## Shear modulus of BaSnO3 (cubic perovskite) as a function of pressure, and where it meets the target

For BaSnO3 (cubic perovskite), the aim is to find the pressure at which the shear modulus becomes 113.29 GPa, within 2.00 GPa. This was done with PBEsol, using Quantum ESPRESSO 7.5. Keep in mind that we can run it at 0, 5, 10 and 20 GPa, and at no other setting.

Starting at 0 GPa, the result was 97.19 GPa. Next comes 5 GPa, with a result of 105.87 GPa. The reason for this choice is that the first run, at an end of the available settings, gave a value that was too low, which leaves only one side open. Going by a straight line through the last two points, the target should be reached near 9.3 GPa. The nearest available setting, 10 GPa, gave 114.01 GPa. That meets the target within the tolerance, so there was no need to go further. In all, the search used three runs.

Here are all the runs described above, in the order I made them.

| pressure (GPa) | shear modulus (GPa) |
|---|---|
| 0 | 97.19 |
| 5 | 105.87 |
| 10 | 114.01 |